Which of 11 crystals that contain fluorine has a band gap of 8.349 eV, within 0.300 eV? We calculate the band gap one candidate at a time with G0W0@PBE in VASP 6.6.1. All crystals entered the calculations in structures previously relaxed with PBE.

The table below lists the mean atomic mass of each candidate, which is already known:

| candidate | structure | mean atomic mass (u) |
|---|---|---|
| SrZnNF | P4/nmm | 47 |
| GaF3 | R-3c | 32 |
| K2SiF6 | Fm-3m | 24 |
| CsF | rock salt | 76 |
| CsMgF3 | cubic perovskite | 43 |
| BaZnNF | P4/nmm | 59 |
| GaTlF4 | I-4m2 | 58 |
| KInF4 | I-4m2 | 38 |
| BaF2 | fluorite | 58 |
| KHF2 | I4/mcm | 20 |
| Ba2Hf2N3F3 | P-4m2 | 73 |

Earlier results for crystals that contain fluorine show that those with a higher mean atomic mass mostly have a smaller band gap. This guides the choice of candidates. The calculation for KInF4, the first candidate, yields a band gap of 7.562 eV. To raise the value, the next candidate has a lower mean atomic mass. This is GaF3 at 32 u, giving 8.467 eV. This crystal falls within the tolerance and is therefore the match. The search took two runs.